Among 13 crystals that contain nickel, I look for one with a density of states near the Fermi level of 0.386 states/eV per atom, allowing 0.040 states/eV per atom either way. Each candidate is calculated separately with PBE in the unnamed plane-wave code. The geometries were fixed in advance by a relaxation with PBEsol, and these calculations used them as they were. The mean atomic mass of each candidate is already known and is listed below.

\begin{tabular}{lrr}
\hline
candidate & structure & mean atomic mass (u) \\
\hline
CoNi2PtMo4 & P4/mmm & 94.40 \\
CoNi2PtRu4 & P4/mmm & 96.96 \\
Fe4CoNi2Pt & P4/mmm & 74.35 \\
MnFeNi6 & Fm-3m & 57.87 \\
Fe5Ni2 & C2/m & 56.66 \\
Co2NiSi6 & P-3m1 & 38.34 \\
Al3Ni2Cu3 & P4mm & 48.62 \\
Ni2SiGe & P2\_1/m & 54.53 \\
FeCo3Ni3Pt & Pmm2 & 75.48 \\
Ni4Si3Ge & Pm & 48.96 \\
CoNi2Cu4Pt & P4/mmm & 78.20 \\
FeCo3Ni3Pt & P-4m2 & 75.48 \\
Mn3Ni2PtSb3 & P3m1 & 93.62 \\
\hline
\end{tabular}

Earlier results for crystals that contain nickel show that those with a higher mean atomic mass mostly have a higher density of states near the Fermi level. I use this to guide my choice.

1. For FeCo3Ni3Pt (Pmm2), the first crystal I calculate, the result is 0.992 states/eV per atom.
2. That is too high, so I turn to a crystal with a lower mean atomic mass: Al3Ni2Cu3, whose mean atomic mass is 48.62 u. It gives 0.401 states/eV per atom.

This crystal meets the requirement, so no further candidates need to be checked.